Which of 13 crystals that contain lithium has an effective hole mass of 1.44 mₑ, within 0.08 mₑ? We calculate the effective hole mass for one candidate at a time with PBE in CP2K. The crystal structures had been relaxed beforehand with PBEsol. The band gap of every candidate is already known from earlier calculations. The table below collects these values.

```
candidate       structure  band gap (eV)
NaLiMn2O4            Pmm2          1.185
Na2LiAlH6           Fm-3m          2.712
KLiTa2O6              R32          2.594
LiTa3O8              Pmmn          3.109
Li2WSnS6               R3          0.611
LiSn2BiO6              R3          1.897
LiTa2AgO6             R-3          2.071
Li4TaNb2BiO12          R3          2.019
Li2NbBiO6             R-3          1.495
Li2SnO2             P-3m1          0.841
Cs4NaLiSb2Cl12     I4/mmm          1.039
Li2SO4               Cmcm          6.259
NaLiS2              P-6m2          1.145
```

Looking at earlier results for crystals that contain lithium, a larger band gap usually comes with a larger effective hole mass. The search makes use of this.

The search opens with Li2WSnS6, and its effective hole mass is 0.45 mₑ. The value falls short, so we move to KLiTa2O6, with a larger band gap of 2.594 eV, and obtain 2.21 mₑ. A linear estimate from the last two results points to a band gap near 1.726 eV. The nearest remaining candidate is LiSn2BiO6, at 1.897 eV, which yields 1.70 mₑ. A linear estimate through the two most recent results gives a band gap of about 1.542 eV. Of the candidates still available, Li2NbBiO6 lies nearest at 1.495 eV, and its result is 2.22 mₑ. Against the rule of thumb, the result for Li2NbBiO6 moved away from the target, so the band gap is clearly not all that counts. The search continues. Since the result is above the target, the next candidate should have a smaller band gap. We pick Li2SnO2 (0.841 eV), which gives 0.94 mₑ. The last two results, joined by a straight line, suggest a band gap of about 1.096 eV. The closest remaining match is NaLiS2, with 1.145 eV, giving 1.49 mₑ. This crystal fits the target of 1.44 mₑ, which ends the search.